The question is which of 14 crystals of space group R3m has a shear modulus of 36.7 GPa, within 4.0 GPa. We calculate the shear modulus one candidate at a time with SevenNet-0 in SevenNet 0.13.0. For each candidate, the volume per atom from earlier calculations is listed below.

```
candidate     volume per atom (Å³)
LiHg5O3F5                     16.2
Si7GeC8                       10.7
CaPt3PbO8                     14.2
ZrHf2NbO8                     10.9
Al2In3As4P                    26.3
Ti5Pt5Si2Ge3                  17.6
Al7As6P                       23.1
TiMoN                         11.7
MgScGaO4                      11.6
GaIn3Sb2P2                    29.6
Al5SbAs2P2                    23.4
Zn4HgS5                       21.5
Al2Ga5Sb4P3                   25.7
ZrHfAl4C5                     12.0
```

For crystals of space group R3m, earlier results point to a trend: as the volume per atom goes up, the shear modulus mostly goes down. So a larger volume per atom suggests a lower shear modulus, and we pick accordingly.

Our first run is on Al5SbAs2P2, which gives 31.4 GPa. We fell short, so the next pick has a smaller volume per atom. That is Al7As6P, with 23.1 Å³, giving 35.6 GPa. The search is done, since this crystal is the match. Total: two runs.